**Finding a crystal with a target density among crystals that contain titanium**

The task is to pick out, from 11 crystals that contain titanium, one that has a density of 8.18 g/cm³ within 0.20 g/cm³. We calculate the density for a single candidate at a time with BLYP, run in SIESTA. We already know the mean atomic mass for all candidates, and it is listed below.

| candidate | mean atomic mass (u) |
|---|---|
| TiAl3 (Imm2) | 32.2 |
| HfTi3 (P4/mmm) | 80.5 |
| ZrTiO4 (P-4m2) | 33.8 |
| MgTi2O5 (Pmmn) | 25.0 |
| Ti3Ag (Cu3Au type) | 62.9 |
| Ti2TaVO8 (Immm) | 38.0 |
| TiAl (P4/mmm) | 37.4 |
| Ti3Au (Cu3Au type) | 85.1 |
| Ti2AlCuO6 (R3) | 28.2 |
| BaTiO3 (P4mm) | 46.6 |
| Ti3Cu (Cu3Au type) | 51.8 |

For crystals that contain titanium, earlier results suggest that a higher mean atomic mass usually goes together with a higher density. This gives us a useful hint about which candidate to try next.

1. To get started, we calculate Ti2AlCuO6 and obtain 4.49 g/cm³.
2. To bring the value up toward the target, we pick a crystal with a higher mean atomic mass, namely HfTi3 with 80.5 u. It yields 6.97 g/cm³.
3. That falls short of the target, so we move to a higher mean atomic mass and calculate Ti3Au (85.1 u). The result is 8.07 g/cm³.

That is close enough to 8.18 g/cm³, which makes this crystal the one we wanted. We needed three runs to find it.